An ionisation energy of 3.28 eV, within 0.10 eV, is the target of this search among 9 films that contain bismuth. For each candidate, the ionisation energy is obtained from a separate PBEsol calculation in VASP 6.6.1. The crystal structures used here had been relaxed beforehand with PBE.

The following table lists the band gap of every candidate, as known from earlier calculations.

\begin{tabular}{lrrr}
\hline
candidate & crystal structure & film & band gap (eV) \\
\hline
Li2NbBiO6(11-20) & R-3 & 7.9 Å & 0.9 \\
YBiO3(11-20) & P3m1 & 7.5 Å & 2.7 \\
NaBiO2(001) & C2/c & 4.8 Å & 2.3 \\
BaLiBi(10-10) & P-62m & 7.3 Å & 0.4 \\
GaBiO3(001) & C2/m & 20.7 Å & 1.8 \\
InBi(110) & zinc blende & 9.7 Å & 0.2 \\
LaAl2BiO6(100) & I-42m & 10.7 Å & 2.5 \\
Ga2BiSb(110) & I-42d & 8.9 Å & 0.3 \\
Li3Bi(10-11) & P6\_3/mmc & 11.2 Å & 0.6 \\
\hline
\end{tabular}

Earlier results for films that contain bismuth show that those with a larger band gap mostly have a higher ionisation energy. This is used to guide the choice of candidates.

1. As the first candidate, BaLiBi(10-10) is calculated, and its ionisation energy comes out as 2.82 eV.
2. A larger band gap is sought in the next candidate because the last result lies below the target. This leads to Li2NbBiO6(11-20), with 0.9 eV, which gives 7.04 eV.
3. From the last two results, a linear estimate points to a band gap of roughly 0.5 eV. Among those left, Li3Bi(10-11) is closest with 0.6 eV. It returns 3.28 eV.

This crystal is therefore accepted as the one looked for, and the search is concluded.